The aim is to find, among 12 crystals that contain phosphorus, one with a band gap of 0.227 eV, within a tolerance of 0.050 eV. The calculations use RPBE in GPAW and are done one candidate at a time. The crystal structures were relaxed beforehand with a different method, PBE.

The table below gives the mean atomic mass of every candidate, which is known beforehand.

| candidate | structure | mean atomic mass (u) |
|---|---|---|
| Al2In4As3P3 | Cm | 69 |
| Al2In4AsP5 | Pm | 62 |
| GaInP2 | P-4m2 | 62 |
| Ga3SbAsP | Imm2 | 73 |
| P2TeO8 | Pnnm | 29 |
| Ga3BiSbP | Imm2 | 95 |
| AlIn3P4 | P-43m | 62 |
| Ga4In2Sb4AsP | Pm | 92 |
| WP2O8 | Pnnm | 34 |
| GaInAsP | R3m | 73 |
| Ga4In2Sb3As2P | Pm | 88 |
| Ga2In4As3P3 | Cm | 76 |

For crystals that contain phosphorus, earlier results suggest that a higher mean atomic mass usually comes with a smaller band gap, and the search follows this. First we calculate Al2In4AsP5, which gives 0.909 eV. Since the result exceeds the target, the next choice is Ga4In2Sb3As2P, whose mean atomic mass of 88 u is higher. It yields 0.000 eV. A straight line through the two latest results meets the target at a mean atomic mass of about 82 u, so the next candidate is Ga2In4As3P3, at 76 u. It yields 0.000 eV. Since the value falls short of the target, Al2In4As3P3 was taken next because of its lower mean atomic mass of 69 u. The result is 0.525 eV. The value is too high, which points to a higher mean atomic mass. The next choice, Ga3SbAsP at 73 u, yields 0.200 eV. This crystal meets the target of 0.227 eV, and the search stops after five runs.